Using HSE06 in VASP, we search 15 crystals that contain selenium for one with a band gap of 2.82 eV, allowing a deviation of 0.10 eV. Candidates are calculated one at a time. For the structure relaxation, r2SCAN was used, which is not the method behind the values shown here. For every candidate, the mean atomic mass is already known. It is given in the following table.

```
candidate     structure  mean atomic mass (u)
Cd4Hg2TeSe5        P3m1                   114
MgGa2Se4          I-42m                    69
Cu3AsSe2S2         Cmm2                    61
Mg4Hg2Te4SeS         C2                    93
MgZn3Se2S2         P3m1                    55
Li2GeSe3           Imm2                    54
Al2TeSe4           I4/m                    71
Cd2Hg3Te4Se          C2                   142
CuAg2Se3C3N3         Cm                    50
Zn2CdSe3           P3m1                    80
ZnCu2GeSe4         Ama2                    73
Cd2SeS            P-4m2                    84
Mg2ZnCdSe4         C2/m                    68
Pb8TeSe6S          P2/m                   143
ZrHf3Se8           Pmmm                   105
```

For crystals that contain selenium, a higher mean atomic mass has mostly gone together with a smaller band gap in earlier results, and this helps us decide which candidate to try.

We begin with ZnCu2GeSe4. Its band gap comes out as 0.79 eV.

The value falls short of the target, so we go to a lower mean atomic mass. For CuAg2Se3C3N3 (mean atomic mass 50 u), the result is 2.90 eV.

That is close enough to 2.82 eV, and the search among the crystals is complete.